## Tuning the volume per atom of AlBPN (P-6m2) by strain along [11-20] under uniaxial stress

We want to find the strain along [11-20] under uniaxial stress at which the volume per atom of AlBPN (P-6m2) reaches 14.207 Å³, within 0.020 Å³. To answer this, we run calculations with PBE+D3(BJ) in Quantum ESPRESSO. Only the settings -2, -1, 0, +1 and +2 % are open to us for calculations.

The search starts at 0 %, where the result is 14.042 Å³. The current value is too low, and stretching a crystal usually gives it more volume. The next setting is therefore +2 %. It returns 14.207 Å³. This meets the target of 14.207 Å³ within the tolerance, and the search finishes after two runs.